**Worked exercise: screening crystals with the rock-salt structure for a given shear modulus**

Using r2SCAN+rVV10 in VASP, we calculated the shear modulus of one candidate at a time, looking among 12 crystals with the rock-salt structure for a value of 190 GPa within 7 GPa.

From earlier calculations, the mean nearest-neighbour distance was available for all candidates, as shown here.

```
candidate  mean nearest-neighbour distance (Å)
ZrSi                                     2.696
ZrAs                                     2.724
YSb                                      3.096
ZrN                                      2.290
SnSb                                     3.056
TiN                                      2.116
CdSe                                     2.833
HfN                                      2.252
TiC                                      2.163
ZrC                                      2.353
SnSe                                     2.988
EuTe                                     3.247
```

Earlier data on crystals with the rock-salt structure showed a larger mean nearest-neighbour distance mostly paired with a lower shear modulus. The next candidate was chosen with this in mind.

A first run was made for ZrSi, giving 50 GPa.

The last value fell short of the target, so TiN, with its smaller mean nearest-neighbour distance of 2.116 Å, was calculated next, giving 204 GPa.

From the last two results, a linear estimate gave a mean nearest-neighbour distance of about 2.169 Å. Of those not yet calculated, TiC was nearest at 2.163 Å. It gave 195 GPa.

This crystal met the target within the tolerance, and the search ended after three runs.